Of 12 films with (010) faces that contain oxygen, one with an electron affinity of 3.235 eV, within 0.200 eV, is sought. Each candidate is calculated in turn with PBEsol in CP2K. Structures: relaxed with r2SCAN before these calculations.

The table lists the band gap of each candidate as obtained in earlier calculations.

| candidate | crystal structure | film | band gap (eV) |
|---|---|---|---|
| YNbO4(010) | C2/c | 16.4 Å | 3.4 |
| Sc2HfGeO7(010) | Cm | 13.2 Å | 3.9 |
| ScTaO4(010) | P-1 | 15.3 Å | 2.7 |
| LiBO2(010) | P2_1/c | 6.6 Å | 5.3 |
| MgHf2O5(010) | Cmcm | 10.3 Å | 3.5 |
| TaVO5(010) | P2_1/m | 9.3 Å | 1.1 |
| ZrHfO4(010) | Pc | 10.5 Å | 4.0 |
| TaNbO5(010) | P2_1/m | 7.7 Å | 2.4 |
| MgZn2O3(010) | Imm2 | 19.4 Å | 1.4 |
| HfGeO4(010) | Cmmm | 9.9 Å | 0.9 |
| Nb2O5(010) | Pmmn | 12.9 Å | 1.3 |
| LiHC2O2(010) | P-1 | 4.7 Å | 2.8 |

In earlier results for films with (010) faces that contain oxygen, the electron affinity is mostly smaller where the band gap is larger. This is used to select among the candidates.

Starting with MgZn2O3(010), the electron affinity comes out as 4.849 eV. The result exceeds the target. Next: LiHC2O2(010), whose band gap is larger (2.8 eV). Result: 3.374 eV. This crystal is the one sought, and the search ends.